We looked for the pressure that brings the density of ZrTi2VSi4 (Pmm2) to 4.887 g/cm³, with a tolerance of 0.030 g/cm³, using r2SCAN in the unnamed plane-wave code. The runs were limited to 0, 4, 8 and 16 GPa, so no other settings were available to us.

We started at 0 GPa and got 4.727 g/cm³. Since pressure raises the density and our value was too low, it made sense to try 8 GPa next. That run gave 5.006 g/cm³.

From a straight line through the last two runs we expect the target at about 4.6 GPa. The nearest setting is 4 GPa, giving 4.873 g/cm³. We stopped here, since this result is within the tolerance. In total the search took three runs.